Search log for Bi2SeO2 (I4/mmm): which strain along [100] under uniaxial stress gives a density of 8.93 g/cm³, with a tolerance of 0.01 g/cm³? Each point is an LAK calculation in VASP. Available settings for the runs: -1.5, -0.75, 0, +0.75 and +1.5 %, and no others.

At 0 %, the first calculation returns 8.98 g/cm³. Because stretching a crystal usually lowers its density, a value that is too high means stepping toward +1.5 %. Result: 8.93 g/cm³. This meets the tolerance. Search finished.